This section locates the share of Hf replaced by Zr at which the calculated formation energy of Hf3N4 (I-43d) equals -1.4420 eV/atom, within 0.0030 eV/atom. All runs use PBEsol in the unnamed code. Calculations are available only at 0, 16.7, 66.7 and 83.3 %.

We start at 0 % and obtain -1.4863 eV/atom. The opening run at the edge of the range produced a value that is too low. With one side excluded, the search continues at 66.7 %, which yields -1.4402 eV/atom.

This value falls inside the tolerance, which concludes the search. Between the runs, the exact value of -1.4420 eV/atom corresponds to about 64.1 %.